**A target mean nearest-neighbour distance among crystals of space group P-6m2**

The task is to find, among 13 crystals of space group P-6m2, a crystal with a mean nearest-neighbour distance of 2.83 Å, to within 0.03 Å. Each candidate is calculated separately with AM05 in VASP 6.6.1. The mean atomic mass is already known for every candidate. It is listed below.

| candidate | mean atomic mass (u) |
|---|---|
| Pt4GePb | 177 |
| LiNbNCl | 37 |
| Ti2MoSiC2 | 41 |
| Ni3Cu3Sn2 | 76 |
| Na2LiCuTe2 | 62 |
| Cd3Pb3B2C2 | 100 |
| InAu2Sn | 157 |
| ZrVN2 | 43 |
| Nb4VC2N3 | 49 |
| TaNbGaCo3 | 87 |
| Ti2TaSiC2 | 55 |
| Mg3Au | 67 |
| TiPd4Ge | 91 |

Earlier results for crystals of space group P-6m2 show that those with a higher mean atomic mass mostly have a larger mean nearest-neighbour distance. We use this to guide the choice.

First in line is ZrVN2. The calculated mean nearest-neighbour distance is 2.13 Å. The value is below the target. We therefore choose InAu2Sn, which has a higher mean atomic mass of 157 u, and obtain 2.81 Å. We are now within the tolerance, so this is the crystal the search was meant to find.